Task: find the biaxial strain in the (0001) plane that gives Sn3N4 (P6_3/m) a volume per atom of 17.070 Å³, within 0.040 Å³. The answer comes from PBEsol calculations done in the unnamed plane-wave code. The available settings are 0, +1, +2 and +3 %, and no others can be run.

A first run at 0 % gives 16.577 Å³. The current result is too low, and stretching a crystal usually gives it more volume. The search therefore continues with +2 %, which gives 17.074 Å³. This result is close enough to the target, so no further run is needed. Between the runs, the value would be exactly 17.070 Å³ at about +1.98 %, by interpolation.